Using PET-OMat-S in UPET, I searched for the biaxial strain in the (001) plane that brings the volume per atom of EuGa4 (I4/mmm) to 21.946 Å³, within 0.050 Å³. The settings are limited to 0, +1.5, +3 and +4.5 %, so any run has to use one of them.

I started at 0 %, which gave 20.950 Å³. At this point the result was too low. It is known that stretching a crystal usually gives it more volume, and that told me which side to search on. The next setting was +1.5 %, with a result of 21.321 Å³.

Following a straight line through the last two runs leads to about +4.0 %. The nearest available setting, +4.5 %, gave 21.949 Å³. Since this lies within the tolerance, no further runs were needed. The search took three runs in total.